### A target elastic constant C11 among crystals of space group P-6m2

Here the question is which of 14 crystals of space group P-6m2 has an elastic constant C11 of 346.40 GPa, within 20.00 GPa. To answer it, I calculate the elastic constant C11 with PET-OMat-S in UPET 0.3.1, one crystal at a time.

For each candidate, the mean nearest-neighbour distance is known from earlier calculations and is given here.

| candidate | mean nearest-neighbour distance (Å) |
|---|---|
| V5MoN6 | 2.08 |
| Cr3W2N5 | 2.10 |
| In2NiCu2Pd | 2.59 |
| Sc2CuSiN4 | 1.96 |
| Ca2Y2As2C | 2.69 |
| V3Mn3Sn2 | 2.53 |
| In2AgAuPd2 | 2.76 |
| Co7Sn4 | 2.50 |
| TiCo6Si2Ge4 | 2.41 |
| VIn2CS | 2.45 |
| LiMgCo12P8 | 2.27 |
| Co3Ag | 2.48 |
| Cr4MoN5 | 2.05 |
| ZrNb4C2N3 | 2.25 |

Earlier results for crystals of space group P-6m2 show that those with a larger mean nearest-neighbour distance mostly have a lower elastic constant C11. I use this to guide my choice. The first candidate is In2NiCu2Pd. Its elastic constant C11 comes out as 22.57 GPa. The value falls short of the target, so I move to V5MoN6, whose mean nearest-neighbour distance of 2.08 Å is smaller. The calculation gives 652.55 GPa. If I draw a straight line through the last two results, the target falls at a mean nearest-neighbour distance of about 2.33 Å. The closest remaining candidate is LiMgCo12P8, at 2.27 Å, and it yields 343.00 GPa. So this is the crystal the search was after, and I stop here.